To locate the share of Si replaced by Sn that brings the band gap of Si3Ge3N8 (P-6) to 1.92 eV (tolerance 0.10 eV), we carried out a series of AM05 calculations with Quantum ESPRESSO. Structural relaxation had been carried out beforehand using PBE. Calculations are available only at the following settings: 0, 33.3, 66.7 and 100 %.

The search started at 66.7 % with a result of 1.20 eV.
The result is too low. Because one run does not reveal the trend, a further calculation at 0 % was carried out, giving 2.92 eV.
A straight line through the last two runs reaches the target at about 39 %. The nearest available setting, 33.3 %, gives 1.94 eV.
With 1.94 eV at 33.3 %, the target of 1.92 eV is reached after three runs.

The calculations described above are listed in the following table in the order in which they were performed.

```
share replaced (%)  band gap (eV)
66.7                         1.20
0                            2.92
33.3                         1.94
```